**Selecting among crystals with the Heusler structure by minimum optical phonon frequency**

Which of the 11 crystals with the Heusler structure has a minimum optical phonon frequency of 162 cm⁻¹? A result within 4 cm⁻¹ is accepted, and the minimum optical phonon frequency is obtained for each candidate separately from PBE calculations in Quantum ESPRESSO.

For each candidate, the volume per atom has been calculated previously. These values are collected in the table.

| candidate | volume per atom (Å³) |
|---|---|
| MgInAg2 | 19.364 |
| NbWMo2 | 16.328 |
| FeCo2Pt | 12.694 |
| TaAlRu2 | 14.757 |
| MgInNi2 | 14.789 |
| LiAl2Ir | 13.781 |
| LiPd2Ge | 14.049 |
| LiGa2Ru | 13.978 |
| LiAg2Pb | 20.103 |
| LiAg2Sn | 18.466 |
| ZrCu2Au | 15.607 |

The selection is guided by earlier results for crystals with the Heusler structure, in which a larger volume per atom mostly accompanies a lower minimum optical phonon frequency.

The first candidate is LiPd2Ge, and its minimum optical phonon frequency is found to be 122 cm⁻¹. As the result is too low, FeCo2Pt is taken next, its volume per atom of 12.694 Å³ being smaller. The calculation gives 165 cm⁻¹. The crystal sought has thus been found, after two runs.